I search for the share of Ga replaced by In that gives AlGa (Pm) a lattice parameter c of 9.982 Å, within 0.050 Å. The runs use r2SCAN in the unnamed plane-wave code. I can run the calculations at 0, 25, 75 and 100 % and at no other settings.

My first run is at 100 %. It gives 10.589 Å.

The first run was made at an extreme of the available settings, and the value obtained was too high. Only the settings on one side therefore remain, and 25 % is taken next. It gives 9.948 Å.

That result is close enough to 9.982 Å, and the search ends after two runs.